Calculations with r2SCAN in the unnamed code are used, one candidate at a time, to find which of 13 crystals of space group I4_1md has a formation energy of −0.69 eV/atom to within 0.06 eV/atom.

For each candidate, the mean nearest-neighbour distance is already known from earlier calculations and is given in the following table.

\begin{tabular}{lr}
\hline
candidate & mean nearest-neighbour distance (Å) \\
\hline
LuAuSeS & 2.696 \\
TiWN & 2.092 \\
In2TeS2 & 2.533 \\
NbAs & 2.624 \\
SiGeO4 & 1.783 \\
GeSnO4 & 1.906 \\
AlIrO4 & 1.885 \\
LuAgSeS & 2.700 \\
LaNiSi & 2.597 \\
WSiO4 & 1.786 \\
Au2BrCl & 2.341 \\
LuCuSeS & 2.473 \\
GaIrO4 & 1.926 \\
\hline
\end{tabular}

For crystals of space group I4_1md, earlier results indicate that a larger mean nearest-neighbour distance usually comes with a higher formation energy. The search uses this as a guide.

The first candidate is AlIrO4, with a formation energy of −1.88 eV/atom.

To bring the value up, the next candidate is LaNiSi, whose mean nearest-neighbour distance is larger at 2.597 Å. The result is −0.74 eV/atom.

This crystal is therefore the one that was sought.